The task is to find, among 13 crystals that contain silver, a crystal whose elastic constant C33 is 224 GPa, allowing a deviation of 9 GPa. We calculate the candidates one after another with PBEsol in the unnamed plane-wave code. Before we begin, it is helpful to see the formation energy of each candidate. The values in the table come from earlier calculations.

\begin{tabular}{lrr}
\hline
candidate & structure & formation energy (eV/atom) \\
\hline
AgRh3 & P4/mmm & 0.137 \\
Mg3ZnAg2 & P6\_3/mmc & 0.054 \\
TlAgHg2Te4 & I-42m & -0.105 \\
In3AgAs2Se2 & P-4m2 & -0.275 \\
TiGa2Ag & I-4m2 & -0.206 \\
CdAg2SiTe4 & I-42m & -0.117 \\
TiAl5AgMo & P4/mmm & -0.241 \\
Ag3Pt & P6\_3/mmc & 0.029 \\
AlCuAg2 & P3m1 & -0.023 \\
CuAgRu & P3m1 & 0.342 \\
AgRhRu2 & P3m1 & 0.191 \\
CdAgN & P-6m2 & 0.565 \\
Cu2AgSbSe4 & I-42m & -0.122 \\
\hline
\end{tabular}

For crystals that contain silver, earlier results suggest a simple rule: where the formation energy is higher, the elastic constant C33 is mostly higher as well. We let this rule guide the search.

We begin with CdAg2SiTe4. Its elastic constant C33 comes out as 60 GPa.

The result falls short of the target. Following the rule of thumb, we move to a higher formation energy and calculate AgRhRu2, whose formation energy is 0.191 eV/atom. The result is 390 GPa.

If we draw a straight line through the last two results, we expect the target near a formation energy of 0.036 eV/atom. The closest remaining crystal is Ag3Pt (0.029 eV/atom), which yields 248 GPa.

A straight line through the last two results places the target at a formation energy of about 0.002 eV/atom. Of the remaining candidates, AlCuAg2 comes nearest, with -0.023 eV/atom, and it gives 209 GPa.

In summary, the search closes without a result. The results so far and the guiding rule point to a formation energy between -0.023 eV/atom and 0.029 eV/atom, but no untried candidate lies in that range. Across four runs, the closest value was 209 GPa, obtained for AlCuAg2.